Our target is a density of states near the Fermi level of 0.57 states/eV per atom, within 0.01 states/eV per atom, among 12 sheets that contain molybdenum. The density of states near the Fermi level is calculated one crystal at a time with PBE+D3(BJ) in the unnamed plane-wave code. Here is the mean nearest-neighbour distance for each candidate, taken from earlier calculations.

```
candidate           form  mean nearest-neighbour distance (Å)
MoTeSe          2 layers                               2.6046
ReMoSe4     single layer                               2.5155
NbMoSe4         4 layers                               2.5462
MoTe2       single layer                               2.7304
Cr2MoS6     single layer                               2.2802
TaMoSe4         2 layers                               2.5528
NbMoS4          2 layers                               2.4184
VMoS4           2 layers                               2.3529
WMo3Te6Se2      2 layers                               2.6623
Ta4MoS10        2 layers                               2.4455
ReMo4S10        2 layers                               2.3954
Mo4Te6SeS       2 layers                               2.6220
```

Earlier results give a guide for sheets that contain molybdenum: when the mean nearest-neighbour distance is larger, the density of states near the Fermi level is mostly lower.

The first candidate is WMo3Te6Se2, and its density of states near the Fermi level comes out as 0.29 states/eV per atom.

Below the target, so we choose VMoS4, whose mean nearest-neighbour distance of 2.3529 Å is smaller, and obtain 0.54 states/eV per atom.

A straight line through the last two results puts the target at a mean nearest-neighbour distance of about 2.3158 Å. Of those left, Cr2MoS6 comes nearest (2.2802 Å), and it gives 0.57 states/eV per atom.

This is the crystal we were looking for, found after three runs.